# Determination of the share of Al replaced by Sc at which MgZnAl4O8 (F-43m) attains a target density

The aim was to find the share of Al replaced by Sc for which the density of MgZnAl4O8 (F-43m) equals 3.96 g/cm³ to within 0.01 g/cm³. To this end, SevenNet-l3i5 calculations were run with SevenNet 0.13.0. Runs are available at 0, 25, 50, 75 and 100 % only.

A first calculation was made at 75 %, yielding 3.88 g/cm³.

The first value lies below the target. To establish which way to proceed, a second run was carried out at 100 %. The result was 3.86 g/cm³.

The last step led away from the target. Accordingly, the next calculation was performed at 50 %, on the other side, yielding 3.90 g/cm³.

The direction of the last step was correct, but a larger change was required. At 0 %, 3.96 g/cm³ was obtained.

This lies within the tolerance, and the search is ended.